Task: tune the biaxial strain in the (0001) plane until ZnGeN2 (R-3m) has a transverse speed of sound of 3.799 km/s, within 0.010 km/s. All runs are PBEsol in Quantum ESPRESSO 7.5. The available settings are limited to -1, -0.5, 0, +0.5 and +1 %, and the answer must be sought among these.

The first run, at +1 %, gives 3.621 km/s. First run was at the edge of the available settings, and the value fell short. That leaves only settings on one side to try. Running +0.5 % next: 3.683 km/s. Going by a linear estimate, about −0.44 %. The nearest setting is −0.5 %, giving 3.794 km/s. Close enough to 3.799 km/s, so we're done.

To keep track, the runs just described are listed here in the order they were made.

\begin{tabular}{lr}
\hline
strain (\%) & transverse speed of sound (km/s) \\
\hline
1 & 3.621 \\
0.5 & 3.683 \\
-0.5 & 3.794 \\
\hline
\end{tabular}